### Finding the biaxial strain in the (001) plane at which GaSb (zinc blende) attains a target mean nearest-neighbour distance

This section determines the biaxial strain in the (001) plane at which GaSb (zinc blende) has a mean nearest-neighbour distance of 2.6598 Å, to within 0.0020 Å, using PBEsol calculations in GPAW. Only a fixed set of settings could be run, namely 0, +1.5, +3 and +4.5 %.

At 0 %, the first calculation yielded 2.6463 Å. The last result was too low, and because stretching a crystal usually moves its atoms apart, the following run used +3 %. It returned 2.6755 Å.

The last two runs, joined by a straight line, point to about +1.4 %. I therefore calculated at +1.5 % and obtained 2.6610 Å. The result meets the target of 2.6598 Å within the tolerance, which ended the search after three runs.